Target: a minimum direct gap of 0.46 eV ± 0.02 eV for Si (Cmcm). The setting varied is biaxial strain in the (100) plane, and each run is a PBE calculation in CP2K. The available settings are limited to -3, -1.5, 0, +1.5 and +3 %.

Starting at 0 %, the value obtained is 0.62 eV. The value is above the target. With only one point the direction is unclear, so −1.5 % is tried next, giving 0.53 eV. From a linear estimate the target should lie at roughly −2.7 %. The run is made at −3 %, the closest available setting, and returns 0.45 eV. As this is close enough to the target of 0.46 eV, no further runs were needed.